## Finding the share of N replaced by O that gives La4B2N5 (C2/m) the volume per atom we want

We want to find the share of N replaced by O at which La4B2N5 (C2/m) has a volume per atom of 14.131 Å³, give or take 0.010 Å³. To get there, we run PBEsol in VASP 6.6.1. Keep in mind that the choices are 0, 40, 60, 80 and 100 %. We can't do a run at any other setting.

Our first run is at 40 %, and it comes out at 14.370 Å³. We're over the target. To see which way things go, we try 60 %, and that gives 14.196 Å³. That moved us toward the target but not all the way, so we push on to 80 %. It gives 14.126 Å³. This is close enough to 14.131 Å³, within the tolerance, so the search is done after three runs. Interpolated between the runs, the setting for exactly 14.131 Å³ would be around 78.6 %.